Which of 11 crystals of two elements has a maximum zone-centre phonon frequency without LO shift of 329 cm⁻¹, within 10 cm⁻¹? To answer this, the maximum zone-centre phonon frequency without LO shift is calculated for one candidate at a time with SevenNet-l3i5 in SevenNet 0.13.0.

Previous calculations give the mean nearest-neighbour distance for each of the candidates. These values are set out in the table that follows.

| candidate | structure | mean nearest-neighbour distance (Å) |
|---|---|---|
| Ru3O4 | Fd-3m | 2.03 |
| Fe3Pt2 | P4/mmm | 2.61 |
| CdS | rock salt | 2.75 |
| Ta2Br | C2/m | 2.77 |
| Si11Pb | P3m1 | 2.41 |
| NbPt8 | I4/mmm | 2.78 |
| TiC | rock salt | 2.17 |
| SiGe | Pmma | 2.40 |
| Zr5Se4 | I4/m | 2.77 |
| RhPb | P6/mmm | 2.82 |
| Co7Ru | P4/mmm | 2.49 |

The choice is guided by earlier results for crystals of two elements: within that group, those with a larger mean nearest-neighbour distance mostly show a lower maximum zone-centre phonon frequency without LO shift. The first calculation, for NbPt8, yields 206 cm⁻¹. The result is below the target, which points to a crystal with a smaller mean nearest-neighbour distance. Fe3Pt2, whose mean nearest-neighbour distance is 2.61 Å, gives 333 cm⁻¹. This crystal matches the target within the tolerance and is the one sought.